The aim was to find which of 12 crystals of space group P3m1 that contain sulfur had an elastic constant C12 of 39.5 GPa, within 1.0 GPa. The elastic constant C12 was calculated with LDA in SIESTA for one candidate at a time. Earlier calculations had already provided the formation energy for each candidate, as shown below.

```
candidate	formation energy (eV/atom)
LiAlS2	-1.289
PtSeS	-0.463
MgPbSeS	-0.821
CdHgSeS	-0.442
Hg3SeS2	-0.307
LiInS2	-0.988
CdCu3S4	-0.350
Mg2SeS	-1.394
LiGaS2	-1.045
Cd2HgSeS2	-0.530
Ga2CS	-0.106
ZnCdHgS3	-0.694
```

The choice of candidates was guided by earlier results for crystals of space group P3m1 that contain sulfur, in which the elastic constant C12 was mostly higher where the formation energy was higher.

For Cd2HgSeS2, the first candidate, the calculated elastic constant C12 was 54.8 GPa. The value lay above the target, so the search moved to a lower formation energy. For LiInS2, with −0.988 eV/atom, the calculation gave 38.9 GPa. The crystal was therefore the one sought, and the search concluded.